We search 8 films with (010) faces for one with a net spin moment per atom of 0.8 μB, within 0.1 μB. Each candidate is calculated in turn with PBEsol in GPAW 26.7.0.

Here are the densities of states near the Fermi level of the candidates, from calculations done before.

```
candidate        crystal structure                    film  DOS within 0.2 eV of the Fermi level (states/eV per atom)
FeCoB2(010)                 Pmc2_1                  11.7 Å                                                       0.73
TiTaO4(010)                   Cmmm                  10.1 Å                                                       0.46
Al3CoNiPt(010)                Amm2                   8.2 Å                                                       0.45
Fe3Ni(010)                    Cmmm                   7.8 Å                                                       0.99
TiAl6Ni(010)                  C2/m                   3.9 Å                                                       0.72
MnCoSi(010)                   Pnma                   3.6 Å                                                       0.83
CoPt2Ir(010)                     –  8 Å, Co at the surface                                                       1.51
Fe2Co2NiPt(010)               Amm2                   5.5 Å                                                       1.14
```

In earlier results for films with (010) faces, a higher density of states near the Fermi level usually came with a larger net spin moment per atom. The search makes use of this.

The search begins with MnCoSi(010). Its calculated net spin moment per atom is 1.5 μB.

This is too high, so we go to a crystal with a lower density of states near the Fermi level: TiTaO4(010), whose density of states near the Fermi level is 0.46 states/eV per atom. It gives 0.1 μB.

From the last two results, a linear estimate suggests a density of states near the Fermi level of about 0.65 states/eV per atom. We take TiAl6Ni(010), the nearest remaining crystal at 0.72 states/eV per atom, and get 0.1 μB.

The result is below the target. Next is FeCoB2(010), with a higher density of states near the Fermi level of 0.73 states/eV per atom, which gives 0.3 μB.

We did not find the crystal we were looking for. The results and the guiding rule narrow the density of states near the Fermi level down to the range from 0.73 states/eV per atom to 0.83 states/eV per atom, yet no untried candidate on our list sits inside it. Of everything computed, FeCoB2(010)'s value of 0.3 μB came closest.